The task is to find which of 11 tin-doped crystals has a maximum gap near the Fermi level of 1.946 eV, to within 0.100 eV. The maximum gap near the Fermi level is calculated for one candidate at a time with r2SCAN+D3(BJ)-ATM in the unnamed plane-wave code.

The table below lists the distance to the site's neighbours of every candidate, as obtained in earlier calculations.

```
candidate,crystal structure,defect,mean distance to neighbours (Å)
BeTe,zinc blende,"Sn-doped, cell of 54 atoms",2.497
GeO2,Pbcn,"Sn-doped, cell of 24 atoms",2.022
NbAlO4,C2/m,"Sn-doped, cell of 36 atoms",2.034
YAlO3,Pnma,"Sn-doped, cell of 40 atoms",2.143
Na3InP2O8,C2/m,"Sn-doped, cell of 56 atoms",1.929
SiS2,P2_1/c,"Sn-doped, cell of 36 atoms",2.399
Na3VO4,I-42m,"Sn-doped, cell of 32 atoms",1.952
Zn2PN3,Cmc2_1,"Sn-doped, cell of 36 atoms",2.007
Al5In2As4P3,R3m,"Sn-doped, cell of 42 atoms",2.630
Ga6AsP5,Cm,"Sn-doped, cell of 36 atoms",2.564
Sc2Ge2O7,C2/m,"Sn-doped, cell of 33 atoms",1.938
```

Among tin-doped crystals, a larger distance to the site's neighbours has generally gone with a smaller maximum gap near the Fermi level in earlier results, and the search is steered accordingly. The first calculation, for Sn-doped NbAlO4, yields 3.753 eV. Since the value is too high, the search moves to a larger distance to the site's neighbours and takes Sn-doped SiS2 (2.399 Å), which yields 3.079 eV. Being too high, this points towards a larger distance to the site's neighbours. The candidate Sn-doped Ga6AsP5, with a distance to the site's neighbours of 2.564 Å, gives 0.779 eV. The last two results, joined by a straight line, point to a distance to the site's neighbours of about 2.480 Å. Sn-doped BeTe, with 2.497 Å, is the closest remaining candidate and gives 1.250 eV. Outcome: no match found. The guiding rule, taken together with the results so far, places the distance to the site's neighbours of the required crystal between 2.399 Å and 2.497 Å. No untried candidate lies in that interval. Closest result recorded: Sn-doped BeTe, with 1.250 eV.